At what biaxial strain in the (111) plane does the density of HgSe (zinc blende) equal 7.74 g/cm³ to within 0.02 g/cm³? This is determined by r2SCAN+rVV10 calculations in VASP. Calculations are available only at the following settings: -2.4, -1.2, 0, +1.2 and +2.4 %.

A first calculation at 0 % returns 7.94 g/cm³. It is known that stretching a crystal usually lowers its density. With the present value too high, the next run uses +2.4 % and gives 7.75 g/cm³. With this result the target of 7.74 g/cm³ is reached within the tolerance, and the search stops.